# Finding a crystal with a target band gap among crystals of two elements

In this example we have 11 crystals of two elements and want to find one whose band gap is 3.14 eV, within 0.10 eV. The band gap is calculated for one candidate at a time, using LDA in GPAW. The geometry of each crystal was taken from a previous relaxation, which used r2SCAN as its method.

For each candidate the mean atomic mass is known in advance, as the following table shows.

```
candidate    structure  mean atomic mass (u)
VP2               C2/m                    38
MgTe         rock salt                    76
Nb5N6         P6_3/mcm                    50
P3N5              Imm2                    20
CdSe       zinc blende                    96
LiC               Immm                     9
Fe3Pt       Cu3Au type                    91
V7Ru            I4/mmm                    57
V3Pb          P6_3/mmc                    90
SeO3              R-3c                    32
TiO2          P4_2/mnm                    27
```

To choose among the candidates, we rely on earlier results for crystals of two elements. In those, a higher mean atomic mass has mostly been accompanied by a smaller band gap.

Our first choice is CdSe. Its band gap turns out to be 0.27 eV.

The result is too low. Following our rule, we turn to TiO2, which has a lower mean atomic mass of 27 u, and obtain 1.79 eV.

To bring the value up toward the target, we pick a crystal with a lower mean atomic mass, namely LiC with 9 u. It yields 3.17 eV.

So this is the crystal we were looking for, with a result close enough to 3.14 eV. The search took three runs.